### Search over thickness of a film with (10-10) faces for a wanted surface energy of GaN (wurtzite)

Sought: the thickness of a film with (10-10) faces at which GaN (wurtzite) has a surface energy of 1.781 J/m², within 0.002 J/m². Calculations with PBEsol in VASP. Runs are possible only at 5.5, 8.3, 11 and 13.8 Å.

Starting at 8.3 Å, the result is 1.755 J/m².

Too low. One run does not show which way to go, so a second run at 11 Å: 1.780 J/m².

Done: 11 Å, 1.780 J/m², after two runs.